Here we search for one setting. What biaxial strain in the (0001) plane brings the volume per atom of GaInN2 (P3m1) to 13.38 Å³? We accept any result within 0.03 Å³. The runs use VASP 6.6.1 with r2SCAN. Keep in mind that we cannot pick any setting we like. Runs exist for -1.5, -0.75, 0, +0.75 and +1.5 % and nothing else.

Run one, at 0 %, gives 13.51 Å³. Physics tells us that stretching a crystal usually gives it more volume. The value is too high, so we step to -1.5 %. The result is 13.22 Å³. A linear estimate from the last two runs puts the target near -0.67 %. We take the closest setting we have, -0.75 %. The result is 13.36 Å³. That meets the tolerance. No further runs are needed.